The task is to find, among 9 crystals that contain magnesium, a crystal whose transverse speed of sound is 2.131 km/s within 0.100 km/s. Calculations with PBEsol in VASP 6.6.1 treat one candidate after another. For each candidate, the volume per atom is already known from previous calculations:

| candidate | structure | volume per atom (Å³) |
|---|---|---|
| MgCdS2 | P-4m2 | 23.61 |
| MgAl2GeN4 | I-4 | 11.06 |
| Mg3Te2S | I-4m2 | 29.27 |
| CaMgO2 | R-3m | 11.43 |
| Mg3Te2S | P3m1 | 29.44 |
| Mg8Ge3Sn | Pm-3m | 22.43 |
| Li4Mg4As3P | P-43m | 18.98 |
| Mg6HgO7 | I4/mmm | 10.40 |
| MgZn2Te2Se | I-4m2 | 27.67 |

The choice of candidate follows a pattern seen earlier for crystals that contain magnesium. Where the volume per atom is larger, the transverse speed of sound is mostly lower.

We begin with Mg3Te2S (I-4m2). Its transverse speed of sound comes out as 1.931 km/s.

Since the value falls short of the target, MgZn2Te2Se follows, with a smaller volume per atom of 27.67 Å³. It yields 1.957 km/s.

Based on a straight line through the last two values, the target lies at a volume per atom of approximately 16.96 Å³. The closest candidate not yet calculated is Li4Mg4As3P, at 18.98 Å³, and its result is 3.736 km/s.

Too high. The next candidate should have a larger volume per atom, so we take MgCdS2 (23.61 Å³). Its result is 2.245 km/s.

No crystal meeting the condition was found in four runs. Taken together with the guiding rule, the results narrow the wanted volume per atom to the interval between 23.61 Å³ and 27.67 Å³. The untried candidates all lie outside it, so the search ends. The closest value obtained was 2.245 km/s, for MgCdS2.